Finding a suitable formation energy among crystals that contain scandium

The question was which of 11 crystals that contain scandium would reach a formation energy of −0.860 eV/atom, to within 0.100 eV/atom. To answer it, the formation energy was calculated for one candidate after another with PBEsol, using VASP.

Earlier calculations had given the mean nearest-neighbour distance for each candidate, as shown in the following table.

| candidate | structure | mean nearest-neighbour distance (Å) |
|---|---|---|
| Sc2Si2O7 | Fd-3m | 1.85 |
| Sc4As3P | Pm-3m | 2.69 |
| LaScTa2O8 | Cm | 1.98 |
| YSc3AlInN6 | Cm | 2.16 |
| ScWO4 | Cmmm | 1.97 |
| Sc6RhTe2 | P-62m | 2.84 |
| ScAl4Ga2InP8 | Pm | 2.38 |
| ScCuSn2O6 | Pmm2 | 2.04 |
| Ca2ScNbO6 | P4/mmm | 2.10 |
| YSc2Ga3N6 | Pm | 2.12 |
| Sc2GaInS6 | P-6m2 | 2.48 |

Among crystals that contain scandium, a larger mean nearest-neighbour distance had mostly come with a higher formation energy in earlier results, so this trend was followed when picking candidates.

I started with ScWO4, which gave −2.712 eV/atom.

Because the result was too low, the search turned to a larger mean nearest-neighbour distance. Sc2GaInS6, with a mean nearest-neighbour distance of 2.48 Å, gave −1.110 eV/atom.

To bring the value up, a candidate with a larger mean nearest-neighbour distance was needed. The choice was Sc4As3P, at 2.69 Å, and its result was −1.436 eV/atom.

Against the rule of thumb, Sc4As3P took the result further from the target. The mean nearest-neighbour distance was clearly not the only thing that counted, and the search went on. To bring the value up, a candidate with a larger mean nearest-neighbour distance was needed. The choice was Sc6RhTe2, at 2.84 Å, and its result was −0.833 eV/atom.

This matched the target of −0.860 eV/atom, and the search was stopped.